This section searches for the biaxial strain in the (11-20) plane that gives CdSnO3 (R-3) a mean nearest-neighbour distance of 2.0999 Å, within 0.0005 Å, using PET-MAD-S 1.6 in UPET 0.3.1. Calculations are available only at the following settings: 0, +1.5, +3 and +4.5 %.

The search begins with a run at 0 %, which gives 2.0890 Å.
So far the result is too low, and stretching a crystal usually moves its atoms apart. The search therefore moves to +1.5 %, on the side that corrects this, and obtains 2.0938 Å.
A linear estimate based on the last two runs points to about +3.4 %. At +3 %, the closest setting available, we obtain 2.0983 Å.
The result moved toward the target without reaching it, so the next run goes further, to +4.5 %, and gives 2.0998 Å.
The result is within the tolerance, which ends the search.